Among 12 crystals that contain lithium, we look for one whose formation energy equals -0.25 eV/atom to within 0.06 eV/atom. The formation energy is calculated with PBE in CP2K 2026.2, one candidate after another. To steer the search we use the mean atomic mass, which is already known for every candidate, as shown in the table below.

```
candidate       structure  mean atomic mass (u)
Li2NbAgS4           P-42m                    43
LiVS2               P-3m1                    31
LiInSe2             I-42d                    70
LiScTe2               R3m                    77
Li3InMo2As2O14        P-1                    32
LiInSe             P4/mmm                    67
Li2ICl               R-3m                    44
LiPb            CsCl type                   107
KLiHfN2             P-4m2                    51
LiYAlSi2             Imm2                    36
NaLi7HfO6              P1                    23
LiPTe2                R3m                    73
```

Our choice is guided by earlier results for crystals that contain lithium, in which a higher mean atomic mass mostly went along with a higher formation energy.

The search opens with NaLi7HfO6, whose calculated formation energy is -2.16 eV/atom.

Since the value is too low, the search turns to a higher mean atomic mass, choosing LiScTe2 (77 u). It gives -0.96 eV/atom.

As the last result is too low, we pick LiPb, whose mean atomic mass of 107 u is higher, and find -0.27 eV/atom.

That falls within the tolerance, so the search ends here with this crystal after three runs.